# Which biaxial strain in the (001) plane gives Al2GaAs2P (I-4m2) the volume per atom we want?

Here the task is to tune the biaxial strain in the (001) plane until the volume per atom of Al2GaAs2P (I-4m2) is 23.36 Å³, within 0.03 Å³. The runs are done with PBE in VASP. The available runs cover 0, +1, +2 and +3 %, and no other settings.

The calculation at 0 % comes out at 22.66 Å³. So far the value is too low. Since stretching a crystal usually gives it more volume, the next run uses +2 %, which gives 23.12 Å³. Fitting a straight line through the last two runs gives about +3.0 % for the target. The next run is therefore at +3 %, the nearest available setting, and gives 23.34 Å³. That is close enough to the target of 23.36 Å³, and we stop after three runs.